The aim of this part of the work was to locate the biaxial strain in the (010) plane for which the volume per atom of WMo3Se8 (Imm2) equals 21.02 Å³ within a tolerance of 0.06 Å³. The calculations were carried out with GFN1-xTB in tblite. Since runs are possible only at 0, +1.2, +2.4 and +3.6 %, the answer is restricted to these values.

The first calculation, at 0 %, gives 19.73 Å³.

It is known that stretching a crystal usually gives it more volume. As the current result was too low, this pointed to +1.2 % as the next setting, and the run there gave 20.15 Å³.

From a linear estimate through the previous two runs, the target should lie at about +3.7 %. The closest setting that can be used is +3.6 %, and it gives 20.99 Å³.

This is close enough to the target of 21.02 Å³ to fall within the tolerance, which ended the search.